**The volume per atom of AlGe2SbTe5 (P3m1) as a function of pressure**

To establish the pressure that gives AlGe2SbTe5 (P3m1) a volume per atom of 27.8 Å³, within 0.1 Å³, a series of rev-vdW-DF2 calculations is run in VASP. Calculations are available only at 0, 0.5, 1 and 1.5 GPa.

A first calculation at 0.5 GPa yields 28.1 Å³.

So far the result is too high. It is known that pressure lowers the volume per atom. The search therefore moves to 1 GPa, and the result there is 27.8 Å³. The result meets the target of 27.8 Å³ within the tolerance, so the search stops after two runs.